At which biaxial strain in the (0001) plane does the density of MnInO3 (P6_3/mmc) reach 6.448 g/cm³, within 0.009 g/cm³? Calculations with PBEsol in GPAW answer this. Runs are available only at -2.4, -1.6, -0.8 and 0 %.

The run at 0 % comes first and gives 6.273 g/cm³. It is known that stretching a crystal usually lowers its density. The value so far being too low, -0.8 % was chosen next and gave 6.329 g/cm³. A linear estimate points to roughly -2.50 %, so the next run is at the nearest setting, -2.4 %. It gives 6.447 g/cm³. The value is close enough to the target, so no further run is needed. The search took three runs.

All runs are listed below in the order in which they were carried out.

```
strain (%),density (g/cm³)
0,6.273
-0.8,6.329
-2.4,6.447
```